For Y6ScGaN8 (P2/m), the biaxial strain in the (001) plane that brings the in-plane stress to 6.16 GPa within 1.00 GPa was sought through calculations with r2SCAN in VASP. No settings other than -3, -1.5, +1.5 and +3 % can be used in the calculations.

At -1.5 %, the first calculation yielded -6.22 GPa. The result up to this point was too low. This, together with the fact that more stretching needs more tensile stress, led to +3 % being calculated next, and 10.61 GPa was obtained.

According to a straight line through the two latest results, the target lies at about +1.8 %. At +1.5 %, the nearest possible setting, 5.61 GPa was obtained. The value agrees with the target of 6.16 GPa within the tolerance, and the search was therefore stopped after three runs.